## Search for a prescribed electron affinity among single layers

Using SIESTA with LDA, we screen 17 single layers one by one for an electron affinity of 1.4 eV within 0.2 eV. Each candidate's band gap, taken from earlier calculations, is listed in the table.

```
candidate   band gap (eV)
BP                  0.854
InSe                1.741
RbI                 4.311
Tl2S                1.194
HfSn2S6             0.785
BaIn2Te4            0.548
In4Te2SeS           1.504
Zn3CdCl8            4.612
VReSe4              1.125
MgO                 3.306
MgH2O2              3.873
PtO2                1.669
KI                  4.507
GeSnBi4Te8          0.685
Bi2S2O              0.877
CuCl                1.757
Ga6Se5S             2.272
```

Among single layers, a larger band gap has mostly gone with a smaller electron affinity in earlier results, and this guides the search.

First, BaIn2Te4 is calculated: 5.2 eV. The value is too high. RbI, with a larger band gap (4.311 eV), gives 1.3 eV. This is the crystal sought, found after two runs.